Screening crystals of space group C2/m for volume per atom

The search looks among 8 crystals of space group C2/m for one with a volume per atom of 11.74 Å³, within 0.30 Å³. Candidates are calculated one by one with PBE+U in VASP.

Below, each candidate is listed with its known mean atomic mass.

```
candidate,mean atomic mass (u)
Li3Co4SbO8,31.64
Ni4Pb2O9F2,48.89
RbVMo2O8,38.03
RbVW2O8,52.67
Li3Mn3O4F4,23.26
Ba2MnCr2O8,43.20
Na2Cr6O13,26.95
CoHg4O5,94.13
```

Earlier results for crystals of space group C2/m show that those with a higher mean atomic mass mostly have a larger volume per atom. This trend guided the choice of candidates.

The first candidate is Li3Mn3O4F4, with a volume per atom of 11.02 Å³. The target lies above this value, so Na2Cr6O13, at a higher mean atomic mass of 26.95 u, is calculated next: 12.01 Å³. The search ends with this crystal, which meets the target of 11.74 Å³ after two runs.